**The pressure at which BaLiF3 (cubic perovskite) reaches the wanted minimum direct gap**

In this part we want to find the pressure at which the minimum direct gap of BaLiF3 (cubic perovskite) reaches 6.72 eV, within 0.01 eV. To answer this we ran calculations with rev-vdW-DF2 in Quantum ESPRESSO 7.5. The runs were limited to 0, 2, 4, 6 and 8 GPa, so no other settings were available to us.

We started at 0 GPa and got 6.69 eV.

The value from the first run, at the extreme setting, was too low. With only one direction left to go, we moved on to 2 GPa. This run gave 6.73 eV.

This meets the target of 6.72 eV within the tolerance, which ends the search.

An interpolation between the runs puts the exact value of 6.72 eV at about 1.50 GPa.